The aim is to find the biaxial strain in the (0001) plane that gives GaAlN2 (P3m1) a volume per atom of 10.690 Å³, within 0.020 Å³. This is worked out with a series of calculations using SevenNet-0 in SevenNet. Results can be obtained for -3, -2, -1 and 0 % and nothing in between.

The search opens at -1 %, with a result of 11.007 Å³. The value so far is too high. Since stretching a crystal usually gives it more volume, the next setting to try is -2 %, which gives 10.851 Å³. The linear estimate from the last two runs is about -3.0 %. The nearest setting to that is -3 %, and the run there gives 10.691 Å³. With this result inside the tolerance, the search is complete after three runs.